# A target maximum gap near the Fermi level among point defects in crystals that contain zinc

Here the question is which of 14 point defects in crystals that contain zinc has a maximum gap near the Fermi level of 2.548 eV, within 0.100 eV. To answer it, I calculate the maximum gap near the Fermi level with PBEsol in GPAW, one crystal at a time.

I start from the distance to the site's neighbours of each candidate, known from earlier calculations:

| candidate | crystal structure | defect | mean distance to neighbours (Å) |
|---|---|---|---|
| ZnAl4SnO8 | C2/m | 12.5% N | 1.921 |
| ZnS | R3m | Br-doped, −1% biaxial strain in the (111) plane, cell of 32 atoms | 2.613 |
| Zn2TeS | R3m | Bi-doped, cell of 28 atoms | 2.596 |
| ZnCd3Se4 | P-43m | Li-doped, cell of 32 atoms | 2.517 |
| ZnO | zinc blende | 12.5% H | 2.007 |
| Zn8SeS7 | P3m1 | 14.3% Cl | 2.620 |
| ZnCdTe2 | P-4m2 | 12.5% Bi | 2.732 |
| Na6ZnSe4 | P6_3mc | P-doped, cell of 44 atoms | 2.325 |
| ZnSe2 | Pa-3 | As-doped, cell of 24 atoms | 2.487 |
| ZnCdW2O8 | P2 | 12.5% F | 2.284 |
| ZnGeO3 | R-3 | Si-doped, cell of 40 atoms | 1.817 |
| Cs6ZnSnS6 | Cm | P-doped, cell of 28 atoms | 2.447 |
| Zn5HgSe3S3 | P3m1 | 6.67% Al | 2.421 |
| ZnAl2O4 | spinel | 25% Si | 1.821 |

Earlier results on point defects in crystals that contain zinc link a larger distance to the site's neighbours to a smaller maximum gap near the Fermi level in most cases, and I rely on that when picking candidates. I start with Zn8SeS7 with 14.3% Cl, whose maximum gap near the Fermi level comes out as 0.623 eV. Too low, so the next candidate should have a smaller distance to the site's neighbours. I pick ZnAl4SnO8 with 12.5% N, with 1.921 Å, which gives 1.747 eV. That is too low, so I turn to a crystal with a smaller distance to the site's neighbours: Si-doped ZnGeO3, whose distance to the site's neighbours is 1.817 Å. It gives 2.491 eV. With 2.491 eV, Si-doped ZnGeO3 meets the target of 2.548 eV, and the search ends after three runs.